Problem: which of 12 crystals with the cubic perovskite structure has a lattice parameter a of 4.9535 Å, within 0.0600 Å? The lattice parameter a is calculated with PET-MAD-S 1.6 in UPET 0.3.1, one candidate at a time.

The following table lists the mean atomic mass of the candidates, which is known beforehand.

| candidate | mean atomic mass (u) |
|---|---|
| SrSnS3 | 60.5 |
| KCdF3 | 41.7 |
| BaSnO3 | 60.8 |
| CsSnBr3 | 98.3 |
| CsSrF3 | 55.5 |
| BaLiF3 | 40.3 |
| GeSnO3 | 47.9 |
| RbZnF3 | 41.6 |
| KPtF3 | 58.2 |
| KHgBr3 | 95.9 |
| CaHfO3 | 53.3 |
| BaTaO3 | 73.3 |

In earlier results for crystals with the cubic perovskite structure, the mean atomic mass and the lattice parameter a mostly rise together: a higher mean atomic mass, a larger lattice parameter a. This trend guides the search among the candidates.

KCdF3 is calculated first and gives 4.3759 Å. To raise the result, SrSnS3 is taken next, with a higher mean atomic mass of 60.5 u. It gives 4.9894 Å. This crystal meets the target 4.9535 Å within the tolerance, so it is the one sought. The search ends after two runs.